Which of 16 crystals that contain tantalum has a longitudinal speed of sound of 3.77 km/s, within 0.10 km/s? We calculate the longitudinal speed of sound for one candidate at a time with PET-OMat-S+D3(BJ) in UPET.

The mean atomic mass of every candidate is known in advance. It is listed below.

| candidate | mean atomic mass (u) |
|---|---|
| LuTaO4 (R-3m) | 70 |
| BaTa2Nb2O11 (R-3m) | 54 |
| TaNb2Sb3 (Cm) | 122 |
| TaNb2Bi3 (Cm) | 166 |
| TaNbP2 (C2) | 84 |
| TaNb2P3 (Cm) | 77 |
| TaVO4 (R-3m) | 49 |
| TaNbSb2 (P1) | 129 |
| TaNb2N3 (Cm) | 68 |
| TaNbBi2 (C2) | 173 |
| Li2TaSbO6 (R3) | 41 |
| Ta3VO10 (P1) | 54 |
| TaGaC2 (P6_3mc) | 69 |
| TaNbSb2 (C2) | 129 |
| TaRuSb (half-Heusler) | 135 |
| TaV3O10 (P1) | 35 |

Earlier results for crystals that contain tantalum link the two properties: a higher mean atomic mass usually means a lower longitudinal speed of sound. We use this to choose.

We start with TaNb2N3, which gives 7.84 km/s. The result exceeds the target, so a higher mean atomic mass is needed. TaNbBi2 has 173 u and gives 3.77 km/s. This crystal fits. No further candidate is needed.